## Finding the strain along [110] under uniaxial stress that gives SrSnO3 (I4/mcm) a chosen density

Calculations with MACE-MPA-0 in MACE are used to find out at which strain along [110] under uniaxial stress the density of SrSnO3 (I4/mcm) equals 6.178 g/cm³, within 0.008 g/cm³. Only the following settings are available for runs: -3.6, -2.4, -1.2 and 0 %.

The run at 0 % comes first and gives 6.159 g/cm³. Here stretching a crystal usually lowers its density. With the value so far too low, that places the next run at −2.4 %, and the result there is 6.237 g/cm³. The results at −2.4 % and 0 % bracket the target. A run at −1.2 %, between the two, yields 6.198 g/cm³. We are left with two neighbouring settings, −1.2 % and 0 %, whose results bracket the target of 6.178 g/cm³ without either falling within the tolerance. The closer result belongs to 0 %: 6.159 g/cm³. A straight line through both results meets the target at about −0.6 %.